The task was to find which of 9 crystals that contain zinc had an elastic constant C11 of 75.5 GPa, within 8.0 GPa. The elastic constant C11 was calculated with SevenNet-0 in SevenNet for one candidate at a time.

For each candidate, the volume per atom was known from earlier calculations. The values were as follows.

```
candidate      structure  volume per atom (Å³)
ZnAl2S4           spinel                18.352
ZnPbTe2             R-3m                29.380
Mg2ZnCd3Se2S4       P3m1                25.397
Mg2ZnCuO4          P-6m2                11.438
VMnZnAl9           P-6m2                15.517
ZnIn6GeN8           P3m1                15.027
MgZnSiGeO6            R3                 9.719
MgZnCd2O4            R3m                14.606
ZnAl2O4           spinel                 9.766
```

Earlier results showed a trend for crystals that contain zinc: those with a larger volume per atom mostly had a lower elastic constant C11. This guided which candidate was tried. For the first candidate, Mg2ZnCuO4, the elastic constant C11 was 153.6 GPa. Since the result was above the target, I moved to a larger volume per atom and took ZnAl2S4 (18.352 Å³). This gave 116.1 GPa. A linear estimate based on the last two results gave a volume per atom of about 25.838 Å³. The closest remaining candidate, Mg2ZnCd3Se2S4 at 25.397 Å³, gave 73.3 GPa. The result was within the tolerance, so this crystal was the one looked for.